### Elastic constant C33 among crystals of space group P3m1 that contain selenium

The target is an elastic constant C33 of 64 GPa, within 1 GPa, among 9 crystals of space group P3m1 that contain selenium. Each candidate is calculated in turn with PBE, using VASP. Each candidate's mean nearest-neighbour distance, taken from earlier calculations, is shown in the following table.

```
candidate,mean nearest-neighbour distance (Å)
ZnCdSeS,2.49
Hg3TeSeS,2.68
ZnCd2Se3,2.58
ZnCdHgSe3,2.59
Cd3TeSeS,2.66
YAgSe2,2.71
MgCd3Se4,2.65
Zn4TeSe2S,2.46
Zn3TeSeS,2.46
```

For crystals of space group P3m1 that contain selenium, earlier results show that the elastic constant C33 is mostly lower where the mean nearest-neighbour distance is larger. This rule guides which candidate comes next. The search opens with Zn4TeSe2S, whose elastic constant C33 comes out as 108 GPa. Since the result exceeds the target, YAgSe2 follows, its mean nearest-neighbour distance being larger at 2.71 Å. The result is 64 GPa. The search ends here, since this crystal meets the target of 64 GPa.